For Si2N2O (Cmc2_1), the aim is to locate the biaxial strain in the (010) plane at which the density equals 2.852 g/cm³ within 0.007 g/cm³. The runs below were done with r2SCAN in the unnamed plane-wave code. Calculations for this entry are available only at -3, -2, -1 and 0 %.

The first run, at 0 %, gives 2.803 g/cm³. The value so far is too low, and since stretching a crystal usually lowers its density, the next setting to try is -2 %, which gives 2.895 g/cm³.

By a linear estimate from the last two runs, the target should lie near -1.1 %. Using the closest available setting, -1 %, gives 2.848 g/cm³. The result lies within the allowed deviation from the target, so the search ends after three runs.